# Locating a target volume per atom among crystals that contain nitrogen

Among 12 crystals that contain nitrogen, one with a volume per atom of 11.26 Å³ to within 0.09 Å³ is sought. Each candidate in turn is calculated with PBE in VASP.

Below, each candidate is listed with its mean atomic mass, which is already known.

```
candidate         mean atomic mass (u)
NbMo3N4 (P2/m)                   54.60
HfWCN (P3m1)                     97.09
ZrHf4C4N (R3m)                   86.72
Ti2Ta3WN6 (P3)                   75.54
Al5In2BN8 (P3m1)                 30.46
YScAlN3 (Imm2)                   33.81
Sc5Al3N8 (Pm)                    26.11
Sc2GaInN4 (Pmmm)                 41.31
GaIn3As3N (Pm)                   81.62
B4P3N (Pm-3m)                    18.77
Sc2AlN3 (I4/mmm)                 26.49
Zr4HfN5 (R-3m)                   61.34
```

Previous results for crystals that contain nitrogen show mean atomic mass and volume per atom rising mostly together, those with a higher mean atomic mass having a larger volume per atom. This guides the selection.

The first candidate is B4P3N, whose volume per atom comes out as 9.12 Å³. To raise the value, a crystal with a higher mean atomic mass is needed. YScAlN3, with 33.81 u, gives 11.76 Å³. A linear estimate from the last two results places the target near a mean atomic mass of 30.96 u. The closest remaining candidate is Al5In2BN8, at 30.46 u, which yields 11.35 Å³. With this result the search is complete after three runs, and this crystal is the one sought.